The aim was an electron affinity of 2.222 eV for CaCl2 (Pnnm), within 0.005 eV, by adjusting the thickness of a film with (010) faces. All runs were r2SCAN calculations in VASP 6.6.1. The set-up only allows runs at 9.6, 12.8, 16 and 19.2 Å, so I can't check any intermediate values.

A first calculation at 16 Å came out at 2.265 eV. Too high, then, though from one point there's no telling which way to go. I therefore did a second run at 19.2 Å, which came out at 2.284 eV. The result got worse rather than better, so I tried the opposite direction with a run at 12.8 Å, which gave 2.223 eV. That falls within the tolerance, so no further runs were needed.